The search runs over 16 crystals that contain tantalum. The target bulk modulus is 183.36 GPa, within 9.00 GPa. One candidate at a time gets a PET-OMat-S calculation in UPET 0.3.1. We start from what earlier calculations give us. That is the mean nearest-neighbour distance of every candidate, listed below.

<table>
<tr><th>candidate</th><th>structure</th><th>mean nearest-neighbour distance (Å)</th></tr>
<tr><td>Ta3Co3SiGe2</td><td>P-6</td><td>2.4421</td></tr>
<tr><td>Ti2TaCo8Mo</td><td>P3m1</td><td>2.4594</td></tr>
<tr><td>TaNbSi2</td><td>Immm</td><td>2.6019</td></tr>
<tr><td>TaGaCd2P4</td><td>Pmm2</td><td>2.4233</td></tr>
<tr><td>TaNb4C5</td><td>P-6m2</td><td>2.2781</td></tr>
<tr><td>La2TaNbN4</td><td>P-6m2</td><td>2.3275</td></tr>
<tr><td>TaNbVN3</td><td>P-6m2</td><td>2.1692</td></tr>
<tr><td>TaAl12</td><td>Im-3</td><td>2.7693</td></tr>
<tr><td>TaNbCN</td><td>P6_3mc</td><td>2.1996</td></tr>
<tr><td>TaCr5N6</td><td>Cm</td><td>2.0120</td></tr>
<tr><td>TaWMoAs3</td><td>R3</td><td>2.5778</td></tr>
<tr><td>Hf2TiTaSi4</td><td>Pmmm</td><td>2.6226</td></tr>
<tr><td>Ta2CrC3</td><td>P-3m1</td><td>2.1659</td></tr>
<tr><td>Ta4Nb2N3</td><td>Cm</td><td>2.1578</td></tr>
<tr><td>Ta5AlC6</td><td>P-3m1</td><td>2.2197</td></tr>
<tr><td>TaNb3</td><td>Fm-3m</td><td>2.8748</td></tr>
</table>

Among crystals that contain tantalum, earlier results link the two properties. A larger mean nearest-neighbour distance mostly comes with a lower bulk modulus. That guides the next choice.

Take Ta5AlC6 first. It gives 290.00 GPa. Above target. We go to TaWMoAs3, with its larger mean nearest-neighbour distance of 2.5778 Å, and get 184.31 GPa. This meets 183.36 GPa within the tolerance. So the search has found its crystal.